Screening crystals of space group Pm for a specified band gap

The target is a band gap of 0.23 eV, within 0.05 eV, among 13 crystals of space group Pm. Calculations with PBE+D3(BJ) in Quantum ESPRESSO were done for one candidate at a time.

Values of the formation energy from earlier calculations are available for all the candidates and are listed in the table.

| candidate | formation energy (eV/atom) |
|---|---|
| Ga4Se3S | -0.597 |
| MgSnO2 | -1.847 |
| Bi4Sb4Te5Se6S | -0.286 |
| Bi3SbTe3S3 | -0.326 |
| Bi4SeS3Cl4 | -0.778 |
| CuSnO2 | -0.863 |
| Sb8SeS11 | -0.377 |
| LiInBi7SbTe14 | -0.274 |
| Bi2TeSeS | -0.342 |
| Al3GaIn4Se4S4 | -0.612 |
| Bi2Sb2Te5Se | -0.195 |
| Bi4Te5Se | -0.248 |
| BiSb3Te2Se4 | -0.219 |

For crystals of space group Pm, earlier results suggest that a higher formation energy usually goes with a smaller band gap. This trend helped to decide which candidate to try next. The calculation for Bi3SbTe3S3, the first candidate, gives 0.36 eV. The value is above the target, so the next candidate has a higher formation energy. This is Bi2Sb2Te5Se (-0.195 eV/atom), which gives 0.20 eV. Bi2Sb2Te5Se comes out at 0.20 eV, which meets the target of 0.23 eV, so two runs were enough.